### A worked example: biaxial strain in the (111) plane and the mean nearest-neighbour distance of Cs2InSbBr6 (Fm-3m)

Here we search for one setting. What biaxial strain in the (111) plane brings the mean nearest-neighbour distance of Cs2InSbBr6 (Fm-3m) to 3.0271 Å? We accept any result within 0.0020 Å. The runs use the unnamed code with PBEsol. We can only run the calculation at a fixed set of settings. These are -3, -2, -1 and 0 %.

Run one, at 0 %, gives 3.0673 Å. We are too high at the moment. Recall that stretching a crystal usually moves its atoms apart. This points us to -2 %, which gives 3.0435 Å. A linear estimate gives about -3.4 %. We pick -3 %, the closest available setting. The run gives 3.0281 Å. This is within the tolerance, and the search ends. In total we made three runs.